## Determination of the strain along [100] under uniaxial stress at which ScAlN2 (P4/mmm) attains a target volume per atom

The strain along [100] under uniaxial stress at which the volume per atom of ScAlN2 (P4/mmm) reaches 9.93 Å³, within 0.01 Å³, was sought by calculations at the PBEsol level with GPAW 26.7.0. Only the settings -2, -1, 0, +1 and +2 % can be used for the runs.

The starting point was −2 %, for which 9.80 Å³ was found.

So far the result is too low. It is known that stretching a crystal usually gives it more volume. Accordingly, 0 % is chosen as the next setting, and 9.93 Å³ is obtained.

This lies within the tolerance, and the search is ended.